Goal: a maximum zone-centre phonon frequency without LO shift of 299 cm⁻¹, within 40 cm⁻¹, among 13 crystals of four elements. The maximum zone-centre phonon frequency without LO shift comes from PET-OMAD-S calculations in UPET, one candidate at a time.

The mean nearest-neighbour distance of each candidate is known from earlier calculations and is listed below.

```
candidate    structure  mean nearest-neighbour distance (Å)
MgSnB2O6           R-3                                1.523
AlGaIn2Sb4        Pmm2                                2.706
Cu2ZnSnSe4       I-42m                                2.416
La3Ge2N3O4       I-4m2                                2.105
TaWSi2Ge2         C2/m                                2.679
Sc2Zn2P2C        P-6m2                                2.232
MgCu3Se2S2        P3m1                                2.296
Rb2NbSbO6        Fm-3m                                2.174
Bi2Sb2P3Cl3         Cm                                2.530
Zn2WGeO6            R3                                1.900
Ba2TiSnO6        Fm-3m                                2.161
KTeCN             Pbcm                                1.823
LiYInP2           Pmmm                                2.627
```

For crystals of four elements, those whose mean nearest-neighbour distance is larger have mostly had a maximum zone-centre phonon frequency without LO shift that is lower, according to earlier results. That guides which candidate comes next.

Cu2ZnSnSe4 is calculated first and gives 222 cm⁻¹. Below target. The next choice is MgCu3Se2S2, with a smaller mean nearest-neighbour distance of 2.296 Å, giving 307 cm⁻¹. The search is complete after two runs, since this crystal is the one that was looked for.